Which biaxial strain in the (001) plane gives TiZn6W (P4/mmm) a density of 9.450 g/cm³, to a tolerance of 0.010 g/cm³? Runs with LDA in VASP settle the question. Runs can be performed only at 0, +1, +2 and +3 %.

Starting at 0 %, one obtains 9.549 g/cm³.

It is known that stretching a crystal usually lowers its density. With the current value too high, the appropriate next setting is therefore +2 %, giving 9.366 g/cm³.

The straight line through the two most recent results meets the target at about +1.1 %. The nearest possible setting is +1 %, and it gives 9.455 g/cm³.

That result lies within the tolerance, and the search is complete.

The runs described above are listed below in the order in which they were carried out.

```
strain (%)  density (g/cm³)
0                     9.549
2                     9.366
1                     9.455
```